**Screening hafnium vacancies for a target defect formation energy**

Question: which of 9 hafnium vacancies reaches a defect formation energy of 15.740 eV, to within 0.600 eV? Candidates are run one after another with PBE in Quantum ESPRESSO 7.5.

Earlier calculations have already provided the maximum shift of a host atom for all candidates. They are:

| candidate | crystal structure | defect | max. shift of a host atom (Å) |
|---|---|---|---|
| HfNbN2 | P-6m2 | Hf vacancy, cell of 35 atoms | 0.083 |
| HfTi2NbN4 | P3m1 | Hf vacancy, cell of 31 atoms | 0.062 |
| SrHfRu2Si2 | P4mm | Hf vacancy, cell of 23 atoms | 0.121 |
| HfC | I4/mmm | Hf vacancy, −0.8% biaxial strain in the (001) plane, cell of 31 atoms | 0.101 |
| Hf3TiO8 | C222 | Hf vacancy (site 2 of 2), cell of 35 atoms | 0.498 |
| Hf4C3N | Pm-3m | Hf vacancy (next to 6 C), cell of 31 atoms | 0.070 |
| ZrHfO4 | P-4m2 | Hf vacancy, cell of 23 atoms | 0.205 |
| HfO2 | P4_2/nmc | Hf vacancy, +1% biaxial strain in the (001) plane, cell of 23 atoms | 0.203 |
| ZrHf2TiN4 | Pmm2 | Hf vacancy (site 1 of 2), cell of 31 atoms | 0.101 |

In earlier results for hafnium vacancies, the ones with a larger maximum shift of a host atom have mostly had a higher defect formation energy too. We use this to pick the next candidate. The search begins with the Hf vacancy in HfTi2NbN4, at 2.100 eV. Since that is too low, we pick the Hf vacancy in ZrHfO4, whose maximum shift of a host atom is larger at 0.205 Å. Its result is 16.145 eV. So this is the crystal we were looking for.